For Te (P3_121), where does the density hit 7.310 g/cm³, to within 0.030 g/cm³, as we vary the pressure? We find out with PBE+D3(BJ) in Quantum ESPRESSO. Now, runs can be done at 0, 1.5, 3 and 4.5 GPa, but not at any other setting.

We start at 0 GPa, which gives 6.670 g/cm³. What we have so far is too low. Physics helps here: pressure raises the density. Following that, the next setting is 1.5 GPa, and it gives 6.917 g/cm³.

Drawing a straight line through the last two points puts the target near 3.9 GPa, so we go to 4.5 GPa, the closest available setting, and get 7.308 g/cm³. This lands close enough to 7.310 g/cm³, so we are done after three runs.